## Finding a crystal with a set maximum zone-centre phonon frequency without LO shift among crystals that contain rhodium

The question in this part is which of 10 crystals that contain rhodium has a maximum zone-centre phonon frequency without LO shift of 505.41 cm⁻¹, within 6.00 cm⁻¹, where the maximum zone-centre phonon frequency without LO shift is calculated for one candidate at a time with PBE in VASP. The mean nearest-neighbour distance of each candidate is already known from earlier calculations and is listed in the table below.

| candidate | structure | mean nearest-neighbour distance (Å) |
|---|---|---|
| NbRh3 | Cu3Au type | 2.7508 |
| RhW | P4/mmm | 2.7549 |
| Al3Ni2Rh | P4/mmm | 2.5276 |
| NaRhO2 | Fd-3m | 2.1659 |
| Al4CuRh | I422 | 2.5646 |
| Al2CuRh | P4/mmm | 2.5957 |
| Zn2RhRu | Heusler | 2.6210 |
| Ni2Rh | CdI2 type | 2.5283 |
| MnRh | CsCl type | 2.6263 |
| TaCoRhRu | Pmmm | 2.6849 |

Previous results for crystals that contain rhodium reveal a tendency for a larger mean nearest-neighbour distance to accompany a lower maximum zone-centre phonon frequency without LO shift, and the candidates were chosen with this in mind.

The first candidate is MnRh, whose maximum zone-centre phonon frequency without LO shift comes out as 220.13 cm⁻¹. As this is too low, a crystal with a smaller mean nearest-neighbour distance was needed, so NaRhO2 (mean nearest-neighbour distance of 2.1659 Å) came next and gave 506.37 cm⁻¹. This meets the target of 505.41 cm⁻¹ within the tolerance, so the search ends with this crystal after two runs.